Search among crystals with the wurtzite structure for a target bulk modulus

This search goes through 10 crystals with the wurtzite structure to find a bulk modulus of 86 GPa within 5 GPa. The calculations use PBEsol in ABINIT, one candidate at a time.

Previous calculations give the mean nearest-neighbour distance of all candidates. They are shown in the following table.

| candidate | mean nearest-neighbour distance (Å) |
|---|---|
| ZnO | 1.969 |
| InP | 2.543 |
| MgSe | 2.570 |
| LiF | 1.863 |
| CdO | 2.183 |
| GaP | 2.354 |
| LiBr | 2.514 |
| AlP | 2.369 |
| LiI | 2.744 |
| BP | 1.954 |

The choice of candidates is guided by earlier results for crystals with the wurtzite structure. In these, the bulk modulus is mostly lower when the mean nearest-neighbour distance is larger.

Starting with ZnO, the result is 145 GPa. Since the value is too high, GaP is taken next for its larger mean nearest-neighbour distance of 2.354 Å. The result is 85 GPa. The result agrees with the target of 86 GPa within the tolerance. This crystal is the one looked for.